Finding a crystal with a given formation energy among crystals that contain bismuth

Among 14 crystals that contain bismuth, we look for one with a formation energy of -0.8699 eV/atom, within 0.0700 eV/atom. The formation energy is calculated for one candidate at a time with PBEsol in the unnamed code.

Previous calculations have established the mean nearest-neighbour distance of every candidate. These values are collected in the following table.

```json
[
  {"candidate": "Al2BiP", "structure": "R3m", "mean nearest-neighbour distance (Å)": 2.4689},
  {"candidate": "GeBi2Te2Se2", "structure": "Imm2", "mean nearest-neighbour distance (Å)": 2.7634},
  {"candidate": "Ga2BiSb", "structure": "R3m", "mean nearest-neighbour distance (Å)": 2.6722},
  {"candidate": "BiVO4", "structure": "P4/mmm", "mean nearest-neighbour distance (Å)": 2.1313},
  {"candidate": "Bi2TeCl2O", "structure": "P-4m2", "mean nearest-neighbour distance (Å)": 2.9295},
  {"candidate": "NaBiS2", "structure": "Cccm", "mean nearest-neighbour distance (Å)": 2.8148},
  {"candidate": "CaMgBiF", "structure": "P4/nmm", "mean nearest-neighbour distance (Å)": 2.6622},
  {"candidate": "MgAuBi", "structure": "P4/nmm", "mean nearest-neighbour distance (Å)": 2.8537},
  {"candidate": "KNaBi8I2O12", "structure": "Immm", "mean nearest-neighbour distance (Å)": 2.3489},
  {"candidate": "In4BiSb3", "structure": "I4mm", "mean nearest-neighbour distance (Å)": 3.0190},
  {"candidate": "Ba3Bi2O6", "structure": "I4/mmm", "mean nearest-neighbour distance (Å)": 2.3056},
  {"candidate": "Bi4SbIO4", "structure": "C2/m", "mean nearest-neighbour distance (Å)": 2.4950},
  {"candidate": "YSc3Pt4Bi4", "structure": "P-43m", "mean nearest-neighbour distance (Å)": 2.7973},
  {"candidate": "In8Ag6BiSb", "structure": "Cm", "mean nearest-neighbour distance (Å)": 2.8395}
]
```

The choice of candidates is guided by what earlier results show for crystals that contain bismuth: a larger mean nearest-neighbour distance usually comes with a higher formation energy.

First in line is GeBi2Te2Se2, with a result of -0.1406 eV/atom. The last result lies above the target, which calls for a smaller mean nearest-neighbour distance. The candidate Bi4SbIO4, at 2.4950 Å, yields -0.9042 eV/atom. With this, the target of -0.8699 eV/atom is met within the tolerance, and the search among the crystals is over.